## How I picked one of the crystals that contain tantalum for its longitudinal speed of sound

To find which of 10 crystals that contain tantalum reaches a longitudinal speed of sound of 3.977 km/s (within 0.100 km/s), I ran PBE in the unnamed plane-wave code on one candidate after another. I collected the volume per atom of the candidates from earlier calculations in this table:

| candidate | structure | volume per atom (Å³) |
|---|---|---|
| TaNb3N4 | C2 | 10.9 |
| ZrTa2 | Fmmm | 19.6 |
| TaInO3 | R32 | 15.3 |
| TaPO5 | P4/nmm | 12.3 |
| TaIrO4 | Cmmm | 11.5 |
| LuScTaNbO8 | P2 | 12.3 |
| Ti3Ta3Cu2Ru4 | P-3m1 | 15.2 |
| TaAlCu2 | P4mm | 14.2 |
| Li2TaPO6 | R3 | 9.1 |
| Ba2TaAlO6 | Fm-3m | 12.9 |

I chose the next candidate using a trend from earlier results: for crystals that contain tantalum, a larger volume per atom mostly means a lower longitudinal speed of sound.

1. The first run, on Ba2TaAlO6, gives 6.194 km/s.
2. With the value too high, the next candidate is ZrTa2, with a larger volume per atom (19.6 Å³). It yields 3.950 km/s.

That matches 3.977 km/s, so this is the crystal I was after, found in two runs.